Here the search runs over 9 crystals of space group P4/mmm that contain oxygen: the aim is an elastic constant C44 of 123 GPa, within 2 GPa, and each candidate is calculated on its own with SevenNet-l3i5+D3(BJ) in SevenNet. Earlier calculations already give the mean nearest-neighbour distance of each candidate, as the table below shows.

| candidate | mean nearest-neighbour distance (Å) |
|---|---|
| BaCaSn2O6 | 2.206 |
| Sr2ScNbO6 | 2.149 |
| Sr2TiMnO6 | 2.086 |
| BaCaHf2O6 | 2.221 |
| RbNaTa2O6 | 2.156 |
| Ca2TiSiO6 | 1.966 |
| Sr2ScBiO6 | 2.213 |
| NaLiTa2O6 | 2.138 |
| KNaTa2O6 | 2.151 |

The choice is guided by what earlier results show for crystals of space group P4/mmm that contain oxygen: those with a larger mean nearest-neighbour distance mostly have a lower elastic constant C44.

Beginning with BaCaSn2O6, we obtain an elastic constant C44 of 70 GPa. That is too low, so the next candidate should have a smaller mean nearest-neighbour distance: Ca2TiSiO6, with 1.966 Å. It gives 124 GPa. With that result, the search has found its crystal, after two runs.